The task is to find the biaxial strain in the (0001) plane at which MoS2 (P6_3/mmc) has a mean nearest-neighbour distance of 2.3982 Å, within 0.0010 Å. I use MACE-MPA-0+D3(BJ) in MACE for the calculations. Runs are available at -1.6, -0.8, 0, +0.8 and +1.6 % and at no other setting.

Starting at +1.6 %, I obtain 2.4191 Å. With the value too high, I look at what we know: stretching a crystal usually moves its atoms apart. This points me to +0.8 %, and that run gives 2.4138 Å. A straight line through the last two runs reaches the target at about -1.55 %. The nearest setting available is -1.6 %, and it gives 2.3989 Å. The result lies within the tolerance, so I am done after three runs.